This memo records a search for the biaxial strain in the (001) plane at which MgTe3 (P-42_1m) reaches a maximum zone-centre phonon frequency without LO shift of 252.35 cm⁻¹, give or take 0.90 cm⁻¹. All runs use PET-MAD-S 1.6 in UPET. My runs are limited to -3, -2, -1 and 0 %.

A first calculation at 0 % yields 237.54 cm⁻¹. I began at one end of the available settings. The value was too low, so the only settings left to try were on one side, and I continued with -2 %. It gave 254.25 cm⁻¹. Somewhere between -2 % and 0 % the result should pass the target. At -1 %, inside that range, I get 249.86 cm⁻¹. I have to report that none of the settings fits. -2 % and -1 % are neighbours and bracket 252.35 cm⁻¹, but both are outside tolerance. Of the two, -2 % is closer at 254.25 cm⁻¹. A linear estimate between them gives about -1.6 %.